Which of 12 crystals that contain aluminium has a formation energy of -0.3895 eV/atom, to within 0.0500 eV/atom? To answer this, candidates are calculated one after another with PBEsol, using VASP. The volume per atom of each candidate is known from earlier calculations and is listed below.

| candidate | structure | volume per atom (Å³) |
|---|---|---|
| AlNi | P4/nmm | 12.303 |
| YSc2Al3N6 | P2/m | 10.794 |
| AlGaAu6Cl12 | R-3m | 22.842 |
| Mg2AlAgTe4 | I-42m | 31.626 |
| ScAl2InN4 | P4/mmm | 10.343 |
| YAl2Ga4InN8 | Pm | 12.360 |
| Sc2Al3B3N8 | Pm | 9.425 |
| Hf4Al3 | P6/mmm | 18.672 |
| AlWMo | I4mm | 15.315 |
| Al4Ni | I4/m | 14.332 |
| Zn2AlGa3O8 | R-3m | 10.173 |
| Al8CoNiIr2 | C222 | 14.897 |

The choice among the candidates draws on earlier results for crystals that contain aluminium, in which those with a larger volume per atom mostly also have a higher formation energy.

The search started from ScAl2InN4, for which the calculated formation energy is -0.9575 eV/atom. The result lies below the target. Accordingly, AlWMo was selected, whose volume per atom of 15.315 Å³ is larger. Its calculation yielded -0.0643 eV/atom. From a linear estimate through the last two points, a volume per atom of about 13.505 Å³ is expected to meet the target. Al4Ni, with 14.332 Å³, lies closest, and it gave -0.1770 eV/atom. The last result is too high, so a crystal with a smaller volume per atom was taken next: AlNi, with a volume per atom of 12.303 Å³. It gave -0.4367 eV/atom. This identifies the crystal sought, and no further candidates need to be examined.